## SiGe7 (P-4m2): strain along [100] under uniaxial stress required for a target volume per atom

At what strain along [100] under uniaxial stress does the volume per atom of SiGe7 (P-4m2) come to 22.70 Å³, within 0.02 Å³? This is settled by calculations with PBEsol in GPAW 26.7.0. No settings other than -1, 0, +1 and +2 % were accessible to the calculations.

At -1 %, the first run yields 22.43 Å³. The result is too low, and because stretching a crystal usually gives it more volume, the search moves to 0 %, where the value is 22.56 Å³. By a linear estimate from the last two runs, the target lies at about +1.1 %. The nearest setting, +1 %, yields 22.70 Å³. The result meets the target of 22.70 Å³ within the tolerance, so the search stops here.

All runs are collected in the table below, in chronological order.

```
strain (%)  volume per atom (Å³)
-1                         22.43
0                          22.56
1                          22.70
```